Among crystals of space group Cc, a crystal with the wanted volume per atom

We are looking among 9 crystals of space group Cc for one with a volume per atom of 13.84 Å³, to within 0.20 Å³. Each candidate is calculated separately with SevenNet-0+D3(BJ) in SevenNet 0.13.0. For every candidate we already know the mean atomic mass. It is listed below.

```
candidate   mean atomic mass (u)
Lu4NbInO10                    67
HfSi2N4                       42
SiSnN2O                       38
Ga3InAs4                      78
Lu4NbAlO10                    61
Si2GeN4                       26
TiSiN2O                       24
Lu4NbGaO10                    64
AlGaSbN3                      43
```

For crystals of space group Cc, earlier results show a volume per atom that is mostly larger where the mean atomic mass is higher. We let this guide which candidate to try.

We start with Ga3InAs4, which gives 24.22 Å³. To bring the value down we choose a lower mean atomic mass: Si2GeN4 has 26 u and gives 10.13 Å³. To bring the value up we choose a higher mean atomic mass: HfSi2N4 has 42 u and gives 10.71 Å³. That is too low, so next we take a crystal with a higher mean atomic mass: Lu4NbAlO10, whose mean atomic mass is 61 u. It gives 13.82 Å³. This is within the tolerance, so the search ends with this crystal after four runs.